At which biaxial strain in the (11-20) plane does the mean nearest-neighbour distance of GaInO3 (R32) reach 2.0438 Å, within 0.0010 Å? Calculations with PBE in VASP answer this. Only the settings -1.5, -1, -0.5 and 0 % are available for a run, and the search stays within them.

The first run, at 0 %, gives 2.0574 Å. The current result is too high. Since stretching a crystal usually moves its atoms apart, the next run moves to -0.5 %, which gives 2.0505 Å. From a straight line through the last two points, the target lies at about -0.99 %. The nearest setting, -1 %, gives 2.0437 Å. The search ends after three runs, at -1 %, where the value of 2.0437 Å meets the target of 2.0438 Å.